Screening point defects in crystals that contain gallium by maximum gap near the Fermi level

This search covers 8 point defects in crystals that contain gallium. The goal is a maximum gap near the Fermi level of 0.72 eV, within 0.03 eV. Each candidate is calculated in turn with PBE+D3 in GPAW 26.7.0. Previously calculated values of the change in volume per atom are shown below. Each row is one candidate.

```
candidate  crystal structure                      defect  change in volume (%)
AlGa2N3                 P3m1   S-doped, cell of 24 atoms                   5.6
Ga2SeS                   R3m                    12.5% Cd                   0.8
Ga4AsP3                 R-3m  Si-doped, cell of 32 atoms                  -0.4
GaAlN2                  R-3m                     12.5% C                   1.8
Ga2AsP                 P-4m2   S-doped, cell of 32 atoms                   1.1
GaP              zinc blende  Pb-doped, cell of 32 atoms                   2.8
GaN                 wurtzite   P-doped, cell of 36 atoms                   3.4
GaAlP2                  P3m1                    16.7% Se                   4.1
```

Candidates are chosen with one trend in mind. In earlier results for point defects in crystals that contain gallium, those with a larger change in volume per atom mostly show a larger maximum gap near the Fermi level. First, GaAlN2 with 12.5% C is calculated. It gives 1.43 eV. This is too high. So a crystal with a smaller change in volume per atom is next: Si-doped Ga4AsP3, with -0.4 %. It gives 0.33 eV. The last two results, joined by a straight line, suggest a change in volume per atom of about 0.4 %. Ga2SeS with 12.5% Cd is nearest among those left, at 0.8 %. It gives 0.56 eV. The linear estimate for the change in volume per atom is about 1.6 %. Of the remaining crystals, S-doped Ga2AsP is closest, at 1.1 %. The value is 0.71 eV. This crystal meets the target. No further candidates were checked.